Calculations with rev-vdW-DF2 in CP2K are used to find the pressure for which VW2Si6 (Immm) attains a lattice parameter c of 9.47 Å, to within 0.01 Å. The settings considered here are restricted to 0, 4, 8, 12 and 16 GPa.

An initial run is made at 0 GPa and results in 9.60 Å.
It is known that pressure usually shortens the lattice parameters. With the current value too high, the calculation was therefore repeated at 4 GPa, which yielded 9.53 Å.
From a straight line through the two most recent results, the target is expected at about 7.4 GPa. The run is made at 8 GPa, the nearest available setting, and gives 9.47 Å.
With this value, the target of 9.47 Å is met within the tolerance, so the search was ended after three runs.